The target was a band gap on the k-point mesh of 1.9 eV, within 0.1 eV, among 13 crystals that contain aluminium. Each candidate was calculated separately with PBE+U in VASP 6.6.1. Gaps under 0.1 eV are given as zero.

The table below gave the known mean atomic mass of each candidate.

\begin{tabular}{lrr}
\hline
candidate & structure & mean atomic mass (u) \\
\hline
Eu2Al2GeS7 & P-42\_1m & 54.6 \\
SmEu2Al & Imma & 120.3 \\
Y2Cr2Al2O9 & Pbam & 32.0 \\
BaAlCoF7 & C2/c & 35.6 \\
Eu3Al2Co6 & Im-3m & 78.5 \\
Eu2AlAu2 & P4/mbm & 145.0 \\
EuAlClF4 & Pmmn & 41.5 \\
CrAlCdO4 & Imma & 36.5 \\
AlCoHgO4 & Imma & 50.1 \\
La3EuAl14Pt2 & Imm2 & 66.8 \\
V2Al2Fe2O9 & P2 & 27.4 \\
AlNiAg2F7 & Imma & 39.5 \\
LiAlNi2O4 & P4/nmm & 26.9 \\
\hline
\end{tabular}

Among crystals that contain aluminium, a higher mean atomic mass had mostly gone with a smaller band gap on the k-point mesh in earlier results, and the candidates were chosen accordingly.

1. Calculation began with AlCoHgO4, whose band gap on the k-point mesh came out at 1.6 eV.
2. The result fell short of the target, and AlNiAg2F7, whose mean atomic mass was 39.5 u, was chosen for its lower mean atomic mass. It gave 1.9 eV.

This crystal met the tolerance, and the search stopped after two runs.